### Finding a crystal with a given mean nearest-neighbour distance among crystals that contain titanium

We search 11 crystals that contain titanium for a crystal whose mean nearest-neighbour distance is 2.1980 Å to within 0.0200 Å. Each candidate is calculated separately with MS-PBEl, using VASP 6.6.1.

For all candidates, the mean atomic mass is known in advance:

| candidate | structure | mean atomic mass (u) |
|---|---|---|
| TiNiGe | half-Heusler | 60 |
| MgTiSe3 | R-3 | 62 |
| BaTiO3 | P4mm | 47 |
| Ba2ZrTiO6 | P4mm | 51 |
| TiMoSiC3 | P3m1 | 35 |
| Ti2VSi2 | P4/mbm | 41 |
| TiTaAl6 | P4/mmm | 49 |
| ZrTiNi2Ge2 | P-4m2 | 67 |
| Ti2TaSi2 | P4/mbm | 67 |
| ZrTiO4 | I-4m2 | 34 |
| ZrTiN2 | P-6m2 | 42 |

Earlier results for crystals that contain titanium show that those with a higher mean atomic mass mostly have a larger mean nearest-neighbour distance, and we use this to guide the choice.

First, MgTiSe3 is calculated, with a result of 2.5897 Å. Since the result is above the target, the next candidate should have a lower mean atomic mass. We choose ZrTiN2 (42 u), which gives 2.1986 Å. With this result inside the tolerance, the search stops here, after two runs.